Which pressure gives Fe2GeP (P-6m2) a change in volume per atom of -4.51 % within 0.20 %? Calculations with PBEsol in GPAW answer this. The accessible settings are limited to 2.5, 5, 7.5 and 10 GPa.

At 7.5 GPa, the first calculation yields -3.46 %. This is too high, and one run does not show which way to go. A second run at 2.5 GPa gives -1.24 %.

A straight line through the last two results puts the target near 9.9 GPa. We run the nearest available setting, 10 GPa, and get -4.49 %. This is within the tolerance, so the search ends after three runs.

The runs, in the order in which they were made:

| pressure (GPa) | change in volume (%) |
|---|---|
| 7.5 | -3.46 |
| 2.5 | -1.24 |
| 10 | -4.49 |